The lattice parameter a of LiTaO3 (R-3c) as a function of pressure

Using PBEsol in VASP, we looked for the pressure at which the lattice parameter a of LiTaO3 (R-3c) comes to 5.15 Å, allowing a deviation of 0.01 Å. The available runs are restricted to 0, 4, 8, 12 and 16 GPa, and intermediate settings were not computed.

The search began at 0 GPa, where the value is 5.19 Å. Given that pressure usually shortens the lattice parameters, a value that is too high points toward 4 GPa, and the run there gave 5.15 Å. This is within the tolerance, which ends the search after two runs.